### Which biaxial strain in the (0001) plane gives GaBP2 (R3m) the wanted band gap

At what biaxial strain in the (0001) plane does the band gap of GaBP2 (R3m) reach 0.92 eV, within 0.04 eV? Calculations with LAK in VASP answer this. No setting other than -4.5, -3, -1.5 and 0 % is open for a run.

First run: 1.14 eV at 0 %.

The search began at the end of the range. That first value was too high. So the remaining settings all lie on one side. Next comes -3 %, which gives 0.66 eV.

By a straight line through the last two results, the target lies at about -1.4 %. -1.5 % is the nearest setting that can be used. It gives 0.93 eV.

The search ends here, after three runs. The result is within the tolerance.